Picking a crystal with a set electron affinity from films with (110) faces that contain nitrogen

Among 12 films with (110) faces that contain nitrogen, which one reaches an electron affinity of 4.653 eV, within 0.100 eV? Candidates are calculated one by one with HSE06 in VASP. Before these runs, all structures were relaxed with PBEsol. Earlier calculations give the band gap of every candidate, listed below.

| candidate | crystal structure | film | band gap (eV) |
|---|---|---|---|
| B7As5N2(110) | – | 12 Å, N at the surface | 0.586 |
| Al5Ga2N7(110) | – | 11 Å, Ga at the surface | 3.704 |
| YScN2(110) | P4/mmm | 7.0 Å | 1.103 |
| Sc2Al5N7(110) | – | 11 Å, Sc at the surface | 2.356 |
| YAl2N3(110) | Cmc2_1 | 15.0 Å | 3.010 |
| Ca2ZnN2(110) | I4/mmm | 10.0 Å | 1.873 |
| ZrNF(110) | half-Heusler | 3.6 Å | 4.777 |
| AlN(110) | zinc blende | 7.7 Å | 3.549 |
| Sc2AlGaN4(110) | P4/mmm | 10.8 Å | 1.532 |
| GaN(110) | – | 8 Å, Ga at the surface | 0.242 |
| InAlN2(110) | I-42d | 10.0 Å | 2.144 |
| ScAlN2(110) | P4/mmm | 8.6 Å | 2.518 |

The choice is guided by a trend seen in earlier results for films with (110) faces that contain nitrogen: a larger band gap mostly goes with a smaller electron affinity.

A first run on ScAlN2(110) yields 1.731 eV. That is too low, so a crystal with a smaller band gap comes next: GaN(110), whose band gap is 0.242 eV. It gives 4.791 eV. Based on a straight line through the previous two results, a band gap of about 0.345 eV should do it. That makes B7As5N2(110) (0.586 eV) the best choice left, and it gives 4.482 eV. Unfortunately the search came up empty. What I have so far, combined with the rule used to pick candidates, says the wanted band gap lies between 0.242 eV and 0.586 eV. None of the untried candidates falls in that range. Closest was GaN(110), at 4.791 eV.